On the pressure required for a given mean nearest-neighbour distance of LaOs4As12 (Im-3)

At which pressure does the mean nearest-neighbour distance of LaOs4As12 (Im-3) come to 2.509 Å, within 0.002 Å? Calculations with r2SCAN, carried out in VASP, are used to answer this. Only the settings 0, 3, 6 and 9 GPa are available for the runs.

The initial calculation at 9 GPa yields 2.470 Å. With the value too low, the choice of the next setting follows from physics: pressure usually brings the atoms closer together. The run at 6 GPa gives 2.482 Å. The straight line through the two most recent results meets the target at roughly −0.7 GPa. At 0 GPa, the nearest setting available, the result is 2.508 Å. This is within the tolerance, and the search ends here.

The following table records each of the runs described above, in the order in which they were made.

| pressure (GPa) | mean nearest-neighbour distance (Å) |
|---|---|
| 9 | 2.470 |
| 6 | 2.482 |
| 0 | 2.508 |